The task is to find, among 9 crystals of two elements, one with a band gap of 1.031 eV to within 0.090 eV. Candidates are calculated one by one with HSE06 in VASP. The geometries were taken from an earlier relaxation with PBEsol. The candidates and their known mean atomic masses are listed here.

| candidate | structure | mean atomic mass (u) |
|---|---|---|
| ZrSe2 | P2_1/c | 83.1 |
| HgBi2 | Fmmm | 206.2 |
| CaTe | rock salt | 83.8 |
| Si3Ge | Pmm2 | 39.2 |
| ScN | NiAs type | 29.5 |
| LiCl | rock salt | 21.2 |
| CrTe | NiAs type | 89.8 |
| Cr2Se3 | R-3 | 68.2 |
| NaSb | P6_3/mmc | 72.4 |

Among crystals of two elements, a higher mean atomic mass has mostly gone with a smaller band gap in earlier results, and the choice is guided by this.

1. The first calculation, for NaSb, yields 0.000 eV.
2. The result falls short of the target. The next candidate is therefore Si3Ge, whose mean atomic mass is lower at 39.2 u, and it yields 1.036 eV.

The crystal sought is Si3Ge: its value of 1.036 eV meets the target of 1.031 eV, reached after two runs.